The aim is to find the thickness of a film with (001) faces at which InI (Cmcm) has a band gap of 2.08 eV (tolerance 0.01 eV). Calculations were run with r2SCAN in VASP. The available settings are limited to 4.7, 7, 9.3 and 11.7 Å.

The search begins at 4.7 Å, which yields 2.29 eV. The first run used a setting at one end of the available range, and its value was too high. Only settings on one side therefore remain, and the next is 9.3 Å, which gives 2.08 eV. That lies close enough to 2.08 eV, and the search stops after two runs.